This example searches among 10 films with (11-20) faces. The goal is an ionisation energy of 4.63 eV, within 0.08 eV. Each run calculates one candidate with PBE in Quantum ESPRESSO. We already know the band gap of every candidate from earlier calculations. The values are as follows.

| candidate | crystal structure | film | band gap (eV) |
|---|---|---|---|
| Na3Li3Bi2(11-20) | P-6m2 | 10.4 Å | 0.4 |
| CaCN2(11-20) | R-3m | 7.4 Å | 3.0 |
| BN(11-20) | wurtzite | 6.4 Å | 3.6 |
| KIn2AgSe2(11-20) | P-3m1 | 4.1 Å | 0.9 |
| Sc2AlInN4(11-20) | P3m1 | 8.7 Å | 1.4 |
| AlInAsP(11-20) | R3m | 8.2 Å | 1.4 |
| Al2Ga2PN3(11-20) | P3m1 | 8.3 Å | 0.8 |
| B2PN(11-20) | P3m1 | 8.7 Å | 0.9 |
| YAlO3(11-20) | R-3c | 5.3 Å | 3.9 |
| Al4GaAs5(11-20) | R3m | 6.1 Å | 0.3 |

Among films with (11-20) faces, a larger band gap mostly goes with a higher ionisation energy. This is known from earlier results, and it guides our choice.

We start with B2PN(11-20). The result is 4.74 eV. This is too high. So we pick a crystal with a smaller band gap: Al2Ga2PN3(11-20), with 0.8 eV. It gives 4.65 eV. This is the crystal sought. We found it after two runs.